### Target electron affinity in films that contain arsenic: a candidate search

The question is which of 12 films that contain arsenic has an electron affinity of 4.384 eV, within 0.040 eV. The electron affinity is calculated for one candidate at a time with PBEsol in VASP 6.6.1.

The following table lists the previously calculated band gap of each candidate.

```
candidate,crystal structure,film,band gap (eV)
In5Sb3As2(11-20),R3m,6.7 Å,0.23
AlGa2AsP2(100),I-4m2,7.8 Å,1.03
Cd2Si2AsP3(11-20),–,"8 Å, As at the surface",0.48
AlGaIn3As5(010),Cm,8.4 Å,0.99
AlInAsP(010),Cc,8.2 Å,1.27
GaIn2As2N(100),Imm2,3.8 Å,1.49
CdGeAs2(110),I-42d,4.2 Å,0.96
Al3Ga2AsP4(11-20),R3m,5.8 Å,0.36
Al6SbAs3P2(010),Cm,18.1 Å,0.61
AlCdAsSe(11-20),R3m,6.2 Å,1.09
Al3In2As5(100),Imm2,6.2 Å,0.35
Ga5SbAs2P2(100),I-4m2,4.0 Å,0.75
```

The choice was guided by a trend seen in earlier results for films that contain arsenic: a larger band gap mostly comes with a smaller electron affinity.

AlInAsP(010) was calculated first and gives 4.082 eV.

As the result is below the target, CdGeAs2(110) was chosen next for its smaller band gap (0.96 eV). This gives 4.391 eV.

With the target of 4.384 eV matched within tolerance, the search ends at this crystal after two runs.